Calculations with PET-OMat-S+D3(BJ) in UPET are used to find the biaxial strain in the (001) plane at which C (diamond) has a strain normal to the plane of 0.33 %. A deviation of up to 0.06 % is accepted. The search is limited to the settings -2.4, -1.2, +1.2 and +2.4 %, since runs are possible there and nowhere else.

A first run at +2.4 % gives -0.63 %. So far the result is too low. It is known that a crystal that is stretched in a plane usually gets thinner across it. This points to -1.2 % as the next setting, which gives 0.31 %. That meets the target within the tolerance, so the search finishes with two runs.